The task is to find which of 11 crystals of space group I-4 that contain oxygen has a density of 3.04 g/cm³, within 0.10 g/cm³. The density is calculated for one candidate at a time with SevenNet-l3i5 in SevenNet.

The candidates and their known mean atomic mass are listed below.

| candidate | mean atomic mass (u) |
|---|---|
| LuYV2O8 | 41.1 |
| BaSrZrSnO6 | 53.1 |
| ScSbO4 | 38.5 |
| SnSiO4 | 35.1 |
| AlPO4 | 20.3 |
| Mg4NbInO8 | 30.9 |
| BaSrHfSnO6 | 61.8 |
| TiGeO4 | 30.7 |
| LaScNb2O8 | 41.5 |
| BaSrTiSnO6 | 48.8 |
| LaYScAlO6 | 39.6 |

Among crystals of space group I-4 that contain oxygen, a higher mean atomic mass has in earlier results mostly gone with a higher density, and the choice is made accordingly. Starting with LaScNb2O8, the calculated density is 5.33 g/cm³. With the value too high, the next choice is TiGeO4, whose mean atomic mass of 30.7 u is lower. The calculation gives 2.35 g/cm³. A linear estimate from the last two results puts the target near a mean atomic mass of 33.2 u. The nearest remaining candidate is SnSiO4 (35.1 u), which yields 3.09 g/cm³. The result agrees with the target of 3.04 g/cm³ within the tolerance, and this crystal is therefore the one that was sought.